We sought the share of Se replaced by S at which the mean nearest-neighbour distance of MgSe (rock salt) reaches 2.663 Å, within 0.007 Å, using PBEsol calculations in VASP. Runs are available at 0, 25, 50 and 100 % and at no other settings.

Starting at 100 %, we obtain 2.589 Å. An undershoot at the very first run, which used the outermost setting, leaves a single direction open. Moving one step in that direction, to 25 %, gives 2.692 Å.

The last two values, joined by a straight line, point to about 46 %. Since 50 % is the closest available setting, it was used next and gives 2.658 Å. This lies within the tolerance, and the search ends here.